## The strain along [0001] under uniaxial stress that gives CdS (wurtzite) a chosen minimum direct gap

The target is a minimum direct gap of 0.966 eV for CdS (wurtzite), within 0.002 eV. The setting to vary is strain along [0001] under uniaxial stress. Each run uses LDA in CP2K. The settings at which a calculation may be performed are restricted to -2, -1, 0, +1 and +2 %.

The search begins at -1 %. There the value is 0.960 eV.

This is too low. One run does not show which way to go. So the second run is at -2 %. It gives 0.965 eV. This is within the tolerance. The search ends here.